Here is the question. At which pressure does the maximum zone-centre phonon frequency without LO shift of HgTe (zinc blende) reach 120.83 cm⁻¹, within 1.00 cm⁻¹? We answer it with PBE calculations in GPAW. The catch is that runs exist for 0, 1, 2, 3 and 4 GPa and for nothing in between.

At 0 GPa, the first run gives 98.49 cm⁻¹.

At the extreme setting used first, the computed value is too low. The remaining settings lie on a single side, and 2 GPa is taken next. It gives 110.80 cm⁻¹.

Use the last two points for a linear estimate. That gives about 3.6 GPa. The available setting nearest to it is 4 GPa, with 121.03 cm⁻¹.

This is close enough to 120.83 cm⁻¹. We are done, after three runs.